Finding the strain along [0001] under uniaxial stress that gives LuFe6Si3Ge3 (P-6m2) a set maximum atomic spin moment

Find, with vdW-DF-C09 in SIESTA 5.4.2, the strain along [0001] under uniaxial stress that gives LuFe6Si3Ge3 (P-6m2) a maximum atomic spin moment of 1.339 μB within 0.009 μB. All structures had been relaxed with PBEsol first. Runs are possible only at 0, +0.8, +1.6 and +2.4 %.

First, at 0 %, the result is 1.150 μB. With the extreme setting the value is too low, which leaves settings on one side only. +1.6 % comes next and gives 1.280 μB.

A straight line through the last two runs reaches the target near +2.33 %. The nearest available setting, +2.4 %, gives 1.337 μB. The target of 1.339 μB is met within the tolerance, and the search stops here.